This search covers 10 crystals that contain zirconium. The aim is a formation energy of −2.9174 eV/atom, with a tolerance of 0.1000 eV/atom, and the formation energy is computed with revPBE in SIESTA 5.4.2 for one candidate at a time. We start from the volume per atom of each candidate, which earlier calculations provide:

```
candidate   structure  volume per atom (Å³)
ZrCu             R-3m                 18.44
Zr3GeO8         I-42m                 11.45
Zr2GeSnO8       I-42m                 11.57
ZrCo2Si2       I4/mmm                 13.79
BaSrZrTiO6       Pmmm                 13.97
Sr2ZrTiO6      P4/mmm                 13.60
ZrCu             Cmcm                 17.92
Zr2Nb2MoC5       R-3m                 11.88
ZrHf3O8         P-43m                 11.39
ZrTi2NiSi4         Pm                 15.91
```

We let earlier results guide the search. For crystals that contain zirconium, those with a larger volume per atom have mostly shown a higher formation energy.

The first candidate is Zr2GeSnO8, and its formation energy comes out as −2.3891 eV/atom.

Too high. We therefore moved to a smaller volume per atom and took ZrHf3O8, with 11.39 Å³. It yields −3.3015 eV/atom.

This falls short of the target. A candidate with a larger volume per atom is needed, and Zr3GeO8, with a volume per atom of 11.45 Å³, gives −2.9302 eV/atom.

The result lies close enough to −2.9174 eV/atom, which makes this crystal the one we wanted. The search ended after three runs.